This search goes through 13 crystals of two elements to find one with an elastic constant C13 of 116 GPa, within 9 GPa. The elastic constant C13 is calculated with SevenNet-l3i5 in SevenNet, one candidate at a time.

From earlier calculations we already know the volume per atom of each candidate. The table lists them.

| candidate | structure | volume per atom (Å³) |
|---|---|---|
| VMn2 | P6_3/mmc | 11.61 |
| GaHg2 | P-62m | 24.90 |
| AlIr7 | I4/mmm | 14.41 |
| Th3Pb2 | P4/mbm | 32.13 |
| Al6Co | I4/mmm | 15.20 |
| IrRu5 | R32 | 14.04 |
| Co5Pd | P-6m2 | 11.81 |
| Pt2Si3 | P-3m1 | 15.95 |
| Si5Sn7 | P3m1 | 28.93 |
| Fe4Co3 | R3 | 11.59 |
| Si9C | I-4m2 | 18.28 |
| InN | wurtzite | 16.11 |
| Si9Sn7 | R3m | 26.77 |

Earlier results for crystals of two elements show that those with a larger volume per atom mostly have a lower elastic constant C13. We can use this to guide the choice.

The first candidate is GaHg2, and its elastic constant C13 comes out as 25 GPa. This is too low, so a crystal with a smaller volume per atom is taken next: InN, with 16.11 Å³. It gives 83 GPa. That falls short, so the next candidate is IrRu5, with a smaller volume per atom of 14.04 Å³. Its result is 249 GPa. From the last two results, a linear estimate points to a volume per atom of roughly 15.70 Å³. We try Pt2Si3, whose volume per atom of 15.95 Å³ is nearest, and obtain 117 GPa. This is the crystal we were looking for, so the search is finished.